# Debye temperature across crystals that contain aluminium: looking for a match

Goal: among 15 crystals that contain aluminium, one with a Debye temperature of 539 K, within 30 K. I run LDA in CP2K on the candidates one after the other.

Here is the volume per atom of each candidate, as known from earlier work:

```
candidate     structure  volume per atom (Å³)
Al3AsP2            Imm2                 20.74
Al5As2P3          I-4m2                 20.90
Al2SbAs          Pmn2_1                 25.20
Al3Bi2As           P3m1                 27.83
Sc3AlN4           Pm-3m                 10.31
ZrTiAl6            I4mm                 15.72
GaAl3As4          P-43m                 22.30
Al2GaSb3           P3m1                 28.18
AlGa2As2N          P3m1                 17.99
Al2InAs2P         I-4m2                 23.10
Al4PN3            P-43m                 12.28
Al3Ga2InP6         P31m                 20.63
Al4AsP3           I-42m                 20.55
AlP            wurtzite                 20.01
AlN         zinc blende                 10.17
```

From what I have seen before for crystals that contain aluminium, the Debye temperature tends to fall as the volume per atom rises. I pick candidates on that basis.

First run: AlN, with a Debye temperature of 943 K.

Above target. Next candidate: Al4AsP3, volume per atom 20.55 Å³, which is larger. It gives 500 K.

A straight line through the last two results puts the target at a volume per atom of about 19.64 Å³. Among those left, AlP comes nearest (20.01 Å³), and it gives 544 K.

That matches 539 K within tolerance, so I have my crystal.